**Finding the strain along [11-20] under uniaxial stress at which Al2AsP (R3m) reaches a given transverse strain**

The task is to find the strain along [11-20] under uniaxial stress at which Al2AsP (R3m) has a transverse strain of -0.17 %, within 0.04 %. For this, calculations are made with PBE in VASP 6.6.1. It should be kept in mind that runs are possible at -1.5, -0.75, +0.75 and +1.5 % and at no other settings.

To begin with, a calculation is made at -1.5 %. It gives 0.36 %. The result obtained so far is too high. This can be corrected by using the fact that a crystal that is stretched in one direction usually shrinks across it. On that basis +0.75 % is chosen, giving -0.18 %. The required accuracy has been reached, and the search is finished with two runs.